I look for a minimum direct gap of 6.923 eV, within 0.200 eV, among 12 crystals that contain oxygen. The calculations are done with HSE06 in the unnamed plane-wave code, one crystal at a time. These values rest on structures that had already been relaxed, using PBEsol rather than the present method.

I already know the mean atomic mass of all candidates. Here it is:

| candidate | structure | mean atomic mass (u) |
|---|---|---|
| Mg2Zn3CdO6 | R3 | 37.8 |
| Sr4TiSnO8 | C2/m | 46.1 |
| MgPbO3 | R3c | 55.9 |
| WO3 | P6/mmm | 58.0 |
| HfWO5 | Pmc2_1 | 63.2 |
| ZrTiPb2O6 | I4mm | 64.9 |
| MgSnO3 | R-3 | 38.2 |
| GaInO3 | Pnma | 46.5 |
| TiSiO4 | F-43m | 23.3 |
| YScSi2O7 | C2 | 27.5 |
| Hf3GeO8 | Cmmm | 61.3 |
| SrHfAl2O6 | R32 | 41.6 |

Among crystals that contain oxygen, a higher mean atomic mass has mostly gone with a smaller minimum direct gap in earlier results, so I let that steer the search.

1. My first choice is HfWO5, with a result of 2.015 eV.
2. Since the value lies below the target, I choose a crystal with a lower mean atomic mass. This is YScSi2O7 (27.5 u), which gives 6.814 eV.

The result lies within the tolerance of the target, which makes this the crystal I wanted.